### Finding the shear strain between [010] and [001] that gives AlB4SbAs4 (Cm) a chosen band gap

Our task is to find the shear strain between [010] and [001] for which the band gap of AlB4SbAs4 (Cm) comes to 0.525 eV, allowing a deviation of 0.008 eV. The calculations are done with WC in GPAW. Keep in mind that a different method, PBE, was used to relax the crystal structures before these calculations were done. The calculations can only be run at the following settings: 0, +1.5, +3 and +4.5 %.

To start, we try 0 %, which gives 0.598 eV.

With the starting setting at one extreme and its result too high, the remaining options all lay in one direction. Following that direction, +1.5 % was run next and gave 0.576 eV.

From a linear estimate based on the last two runs, about +5.0 % should reach the target. The closest setting available is +4.5 %, giving 0.433 eV.

A linear estimate from the last two runs puts the target at roughly +2.6 %. The nearest setting available is +3 %, and the run there yields 0.523 eV.

This meets the target within the tolerance, and the search stops here. All together, four runs were made.